This section looks for the biaxial strain in the (11-20) plane that gives ScAlN2 (R-3m) a band gap of 0.797 eV, allowing a tolerance of 0.002 eV. The calculations were carried out with PBE in VASP 6.6.1. The calculations were limited to the settings -1, 0, +1 and +2 %. Any answer therefore refers to one of these values rather than to a point in between.

The search began with a run at −1 %, giving 0.709 eV. The first run used the setting at one end of the available range, and the value it gave was too low. This meant that only the settings on one side of it were left to try, so the next run used +1 %, which gave 0.797 eV. This lies close enough to the target of 0.797 eV, and the search was therefore stopped after two runs.